## Finding the biaxial strain in the (10-10) plane at which NaNbS2 (P6_3/mmc) reaches a target density

To find the biaxial strain in the (10-10) plane that gives NaNbS2 (P6_3/mmc) a density of 4.332 g/cm³ (within 0.020 g/cm³), I ran a series of PBEsol calculations in SIESTA. Only the following settings can be run: -3, -1.5, 0, +1.5 and +3 %.

Starting at 0 %, the calculation gives 4.245 g/cm³. So far the result is too low, and because stretching a crystal usually lowers its density, the search moves to -3 %. That run gives 4.432 g/cm³. The linear estimate from the last two runs is about -1.4 %. The nearest setting I can use is -1.5 %, and it gives 4.338 g/cm³. That falls within the tolerance around the target, which ends the search.